In this example we ask which of 10 crystals of space group Amm2 has a shear modulus of 54.3 GPa, within 0.8 GPa. The shear modulus is calculated for one candidate at a time, using EAM in LAMMPS. The table below lists the mean nearest-neighbour distance of each candidate, as known from earlier calculations.

```
candidate    mean nearest-neighbour distance (Å)
Co2Ni2Pd3Pt                                 2.61
CoCu                                        2.51
FeCoNi                                      2.51
Co2NiPt                                     2.52
CoNi3Pd2                                    2.53
Fe2CoNi2Pd3                                 2.60
Fe6CoPd                                     2.47
Fe6CoPt                                     2.45
FeNiCu5Pt                                   2.52
Fe6CoNi                                     2.46
```

To choose among the candidates, we can draw on earlier results for crystals of space group Amm2. In these, crystals with a larger mean nearest-neighbour distance mostly have a lower shear modulus.

The first candidate is Fe6CoPt, with a calculated shear modulus of 85.1 GPa. Because this is too high, the next run is for Fe2CoNi2Pd3, a crystal with a larger mean nearest-neighbour distance (2.60 Å). It yields 49.7 GPa. We are below the target, so we look for a smaller mean nearest-neighbour distance. The choice falls on CoNi3Pd2, with 2.53 Å, which gives 54.6 GPa. Its value matches the target of 54.3 GPa within the tolerance, so this crystal is the one we sought.